## Finding the biaxial strain in the (010) plane that gives Mo2TeSe3 (Imm2) a chosen strain normal to the plane

Using MACE with MACE-MPA-0+D3(BJ), we search for the biaxial strain in the (010) plane giving Mo2TeSe3 (Imm2) a strain normal to the plane of -0.9 %, within 0.2 %. The available settings are -3, -1.5, +1.5 and +3 %, and runs are limited to these.

We start at -3 % and obtain 1.8 %. The value so far is too high. Since a crystal that is stretched in a plane usually gets thinner across it, the next run uses -1.5 %, which gives 0.9 %. A straight line through the last two runs reaches the target at about +1.5 %. The nearest available setting is +1.5 %, which gives -1.0 %. Target reached: +1.5 % gives -1.0 %, using three runs in total.

The runs described above are listed below in the order they were made.

| strain (%) | normal strain (%) |
|---|---|
| -3 | 1.8 |
| -1.5 | 0.9 |
| 1.5 | -1.0 |